This entry records a search for the biaxial strain in the (001) plane that brings the mean nearest-neighbour distance of Cd2Rh (P4/mmm) to 2.719 Å, with a tolerance of 0.001 Å. Each run uses PBEsol in Quantum ESPRESSO. Runs can be carried out at -0.8, 0, +0.8 and +1.6 %, and nowhere in between.

A first run at 0 % yields 2.709 Å.

At this stage the result is too low. It is known that stretching a crystal usually moves its atoms apart, so the search moved to +0.8 %, which gave 2.718 Å. That is close enough to the target of 2.719 Å, and the search stops after two runs.